### A target density among crystals of space group Pmm2

Target: a density of 3.99 g/cm³, with a tolerance of 0.30 g/cm³. Candidates: 10 crystals of space group Pmm2. Each is calculated in turn with PET-OMat-S in UPET 0.3.1. The table below gives the known mean atomic mass of every candidate.

```
candidate     mean atomic mass (u)
Ni3Cu3Sn2                    75.52
Al3Ru2W3                    104.33
Ru12WMo3                    105.28
ZrSi5Ge2C4                   35.41
In2Ni3Pd3Sb2                 96.85
In4CuAg3                    105.80
AlGa3As3N                    59.37
ScTiSb2O6                    43.23
Cu12Sn3Sb                    77.53
Fe2Ni3Pd2Pt                  86.96
```

For crystals of space group Pmm2, earlier results show that the density is mostly higher where the mean atomic mass is higher. We let this guide the search.

1. For In2Ni3Pd3Sb2, the first crystal calculated, the density is 9.05 g/cm³.
2. That result is too high, so a crystal with a lower mean atomic mass comes next: AlGa3As3N, whose mean atomic mass is 59.37 u. It gives 4.97 g/cm³.
3. A straight line through the last two results puts the target at a mean atomic mass of about 50.37 u. Of the remaining candidates, ScTiSb2O6 comes closest, with 43.23 u, and gives 5.09 g/cm³.
4. This step, to ScTiSb2O6, went against the expected trend and away from the target. So the mean atomic mass is only part of the picture, and the search continues. Since the value lies above the target, ZrSi5Ge2C4 is chosen next for its lower mean atomic mass of 35.41 u. It yields 4.05 g/cm³.

The result is close enough to 3.99 g/cm³, so we have found the crystal we were after.